Among 9 rhenium vacancies, one is sought whose defect formation energy lies within 0.1 eV of 3.1 eV. Candidates are calculated one after the other, using PET-OMat-S in UPET 0.3.1.

For each candidate, the outward shift of the neighbours is known from earlier calculations. The values follow.

```json
[
  {"candidate": "ReO3", "crystal structure": "ReO3 type", "defect": "Re vacancy, cell of 31 atoms", "mean outward shift of neighbours (Å)": 0.1},
  {"candidate": "Li2ReCl6", "crystal structure": "–", "defect": "Re vacancy, sheet, cell of 35 atoms", "mean outward shift of neighbours (Å)": 0.5},
  {"candidate": "ReSeS", "crystal structure": "F-43m", "defect": "Re vacancy, cell of 23 atoms", "mean outward shift of neighbours (Å)": 0.0},
  {"candidate": "HfRe2", "crystal structure": "P6_3/mmc", "defect": "Re vacancy (site 1 of 2), cell of 35 atoms", "mean outward shift of neighbours (Å)": -0.1},
  {"candidate": "ReMoS4", "crystal structure": "–", "defect": "Re vacancy, sheet, cell of 35 atoms", "mean outward shift of neighbours (Å)": 0.0},
  {"candidate": "ZrReSi", "crystal structure": "P-62m", "defect": "Re vacancy, cell of 26 atoms", "mean outward shift of neighbours (Å)": 0.0},
  {"candidate": "RuReB4", "crystal structure": "P-6m2", "defect": "Re vacancy, cell of 23 atoms", "mean outward shift of neighbours (Å)": 0.0},
  {"candidate": "ReTeS", "crystal structure": "F-43m", "defect": "Re vacancy, cell of 23 atoms", "mean outward shift of neighbours (Å)": -0.1},
  {"candidate": "ZrRe2", "crystal structure": "P6_3/mmc", "defect": "Re vacancy (site 1 of 2), cell of 35 atoms", "mean outward shift of neighbours (Å)": -0.1}
]
```

Within rhenium vacancies, the defect formation energy is mostly higher where the outward shift of the neighbours is larger. Earlier results show this trend. It guides which candidate comes next. The first candidate is the Re vacancy in ReO3. Its defect formation energy comes out at 10.4 eV. The result is above the target. The next candidate should have a smaller outward shift of the neighbours. The Re vacancy in HfRe2, at -0.1 Å, gives 3.1 eV. That is close enough to 3.1 eV. This crystal is the one looked for.